This section describes a search among 12 crystals of space group P3m1 for a band gap of 0.26 eV (tolerance 0.06 eV). Candidates were calculated sequentially with AM05 in Elk. Structural relaxation had been carried out with PBEsol before the present calculations.

Known values of mean atomic mass for the candidates are collected in the table below.

```json
[
  {"candidate": "Si3Ge", "mean atomic mass (u)": 39.2},
  {"candidate": "In3SbAsP", "mean atomic mass (u)": 95.4},
  {"candidate": "YScInN3", "mean atomic mass (u)": 48.5},
  {"candidate": "Al3InN4", "mean atomic mass (u)": 31.5},
  {"candidate": "Al3SbAsP", "mean atomic mass (u)": 51.4},
  {"candidate": "HfTiSO", "mean atomic mass (u)": 68.6},
  {"candidate": "SiC", "mean atomic mass (u)": 20.0},
  {"candidate": "ZnCdSeS", "mean atomic mass (u)": 72.2},
  {"candidate": "NiAuPdGe", "mean atomic mass (u)": 108.7},
  {"candidate": "Ga3SbAsP", "mean atomic mass (u)": 72.8},
  {"candidate": "TaNbC2", "mean atomic mass (u)": 74.5},
  {"candidate": "AlBSbAs", "mean atomic mass (u)": 58.6}
]
```

The choice of the next candidate draws on earlier results for crystals of space group P3m1, in which a higher mean atomic mass was mostly accompanied by a smaller band gap.

For SiC, taken first, the result is 1.64 eV.

This is too high, so a crystal with a higher mean atomic mass was chosen next: TaNbC2, with a mean atomic mass of 74.5 u. It gives 0.00 eV.

A linear estimate from the two most recent results places the target near a mean atomic mass of 65.9 u. The nearest remaining candidate is HfTiSO, with 68.6 u, which yields 0.00 eV.

Since the result is too low, a candidate with a lower mean atomic mass was selected, namely Al3SbAsP (51.4 u), which gives 0.50 eV.

Joining the last two points by a straight line suggests a mean atomic mass of roughly 59.7 u. We therefore calculated AlBSbAs (58.6 u), the closest of those left, obtaining 0.00 eV.

The search ended without success. Judging from the values already computed and from the rule by which candidates were chosen, a suitable crystal would have its mean atomic mass in the range 51.4 u to 58.6 u. No remaining candidate meets this condition. Of those calculated, Al3SbAsP came closest, at 0.50 eV.